We sought to identify which of 11 crystals of space group P-3m1 has a density of 4.20 g/cm³, to within 0.20 g/cm³, by calculating the density of one candidate at a time with optB86b-vdW in VASP 6.6.1. The mean atomic mass, which is already known for every candidate, is listed below.

```
candidate	mean atomic mass (u)
NiPtSn2	123
WSeS	98
Sb2Te3	125
Y3Mg2Al	57
NbSeS	68
SiC2	17
Y3Mg2Zn	63
Sb2S3	68
WMoS4	68
SrZn2Si2	55
Sb2Se3	96
```

For crystals of space group P-3m1, previous calculations indicate that those with a higher mean atomic mass mostly also have a higher density, and the next candidate was chosen on this basis.

The first candidate, Sb2S3, gave a density of 4.56 g/cm³. With the result above the target, the search moved to Y3Mg2Al, whose mean atomic mass is lower at 57 u, and obtained 3.75 g/cm³. Joining the last two results by a straight line gives a mean atomic mass of approximately 63 u for the target. The candidate nearest to this, Y3Mg2Zn (63 u), returned 4.20 g/cm³. As the value lies within the tolerance, this is the crystal sought, found after three runs.